## Control of the mean nearest-neighbour distance of BaSrZr2O6 (P4/mmm) by the biaxial strain in the (001) plane

For BaSrZr2O6 (P4/mmm), the biaxial strain in the (001) plane is sought at which the mean nearest-neighbour distance comes to 2.227 Å within 0.001 Å. The runs use PET-OMAD-S+D3(BJ) in UPET. Calculations are available only at the following settings: -0.75, 0, +0.75 and +1.5 %.

The run at +0.75 % comes first and gives 2.233 Å. It is known that stretching a crystal usually moves its atoms apart. As the value is too high, the search moves to -0.75 % and obtains 2.220 Å.

By a linear estimate, the target lies at about +0.06 %. The next run uses the nearest available setting, 0 %, and gives 2.227 Å. With this value inside the tolerance, the search is complete after three runs.

The following table gives every run in order of execution.

| strain (%) | mean nearest-neighbour distance (Å) |
|---|---|
| 0.75 | 2.233 |
| -0.75 | 2.220 |
| 0 | 2.227 |